**Search over thickness of a film with (11-20) faces for the wanted mean nearest-neighbour distance of MgTe (wurtzite)**

The question for MgTe (wurtzite) is at which thickness of a film with (11-20) faces its mean nearest-neighbour distance reaches 2.7556 Å, within 0.0008 Å. We are answering it with r2SCAN calculations in VASP. Runs are only possible at 6.8, 9.1, 11.4 and 13.7 Å.

At 9.1 Å, the starting point, the result is 2.7398 Å.

That is too low, and one run doesn't tell us which way to go, so we tried 6.8 Å next. It gives 2.7393 Å.

The last step took us further from the target, so we tried 13.7 Å on the opposite side. The result is 2.7561 Å.

With 2.7561 Å at 13.7 Å, the target of 2.7556 Å is met, and we stop there after three runs.